Step by step: reaching a chosen elastic constant C12 in InAlN2 (P3m1) by changing the biaxial strain in the (0001) plane

Our question is simple to state: what biaxial strain in the (0001) plane brings the elastic constant C12 of InAlN2 (P3m1) to 116.70 GPa, to within 2.00 GPa? Calculations with PBEsol in Quantum ESPRESSO will tell us. Runs are available at -1.6, -0.8, 0, +0.8 and +1.6 % and at no other settings.

A first calculation at 0 % yields 108.86 GPa.

That is too low. With one run we cannot yet tell which way to go, so we try −0.8 % next and get 116.73 GPa. This is within the tolerance of the target, so the search ends here after two runs.